### Selecting among crystals that contain zirconium a crystal with a chosen bulk modulus

In this example we ask which of 14 crystals that contain zirconium has a bulk modulus of 131.83 GPa, within 7.00 GPa. The bulk modulus is calculated for one candidate at a time, using PET-MAD-S 1.6 in UPET 0.3.1.

The following table gives the mean nearest-neighbour distance for every candidate. These values were obtained in earlier calculations.

| candidate | mean nearest-neighbour distance (Å) |
|---|---|
| Zr4W3N7 (C2/m) | 2.16 |
| Li2ZrWO6 (R3) | 1.94 |
| ZrTaCN (P4/mmm) | 2.26 |
| Zr3PtS8 (R-3m) | 2.49 |
| Zr3Hf3CN5 (P31m) | 2.28 |
| Zr2HfTa2N5 (R-3m) | 2.23 |
| ZrHfGe2S8 (P422) | 2.34 |
| ZrNbMo2 (P2/m) | 2.82 |
| ZrZn2Cu4GeS8 (Amm2) | 2.30 |
| ZrZnCu2Se4 (I-42m) | 2.44 |
| NaZrAl4 (Pm) | 2.82 |
| Zr3Hf5Si8 (Pm) | 2.57 |
| Zr2Hf3N5 (C2/m) | 2.25 |
| ZrTiC2 (I4_1/amd) | 2.21 |

Earlier results for crystals that contain zirconium show that those with a larger mean nearest-neighbour distance mostly have a lower bulk modulus. We use this trend to guide our choice.

For the first run we choose NaZrAl4, and obtain 67.39 GPa. The result lies below the target. We therefore turn to Zr3Hf5Si8, which has a smaller mean nearest-neighbour distance of 2.57 Å, and obtain 135.64 GPa. Since the value lies within the tolerance, this is the crystal we set out to find. In total the search required two runs.